Among 12 crystals that contain gallium, which one reaches a maximum zone-centre phonon frequency without LO shift of 296.0 cm⁻¹, within 20.0 cm⁻¹? Calculations with PBEsol in VASP 6.6.1 go through them one at a time. Each candidate's bulk modulus is available from earlier work, summarised here:

```
candidate      structure  bulk modulus (GPa)
AlGa2InSb4          Pmm2                50.0
GaBO3               R-3c               202.3
CaGa                Cmcm                40.0
GaBSb2             P-4m2                71.9
GaInAg2O4          P-3m1               135.4
Ga4SeS3               Pm                22.4
Sc2AlGaN4            R3m               225.1
GaP                 Pa-3                81.4
GaAgO2              R-3m               155.8
Ga3InSb4            P3m1                48.1
Ga2InAsP2             Cm                73.1
AlGaCo      half-Heusler               128.6
```

Earlier results for crystals that contain gallium show that those with a higher bulk modulus mostly have a higher maximum zone-centre phonon frequency without LO shift, which helps guide the choice.

1. We start with Sc2AlGaN4. Its maximum zone-centre phonon frequency without LO shift comes out at 703.9 cm⁻¹.
2. Too high, so the next pick has a lower bulk modulus. That is AlGaCo, at 128.6 GPa, and it comes out at 298.8 cm⁻¹.

That matches 296.0 cm⁻¹ closely enough, so this crystal is the one.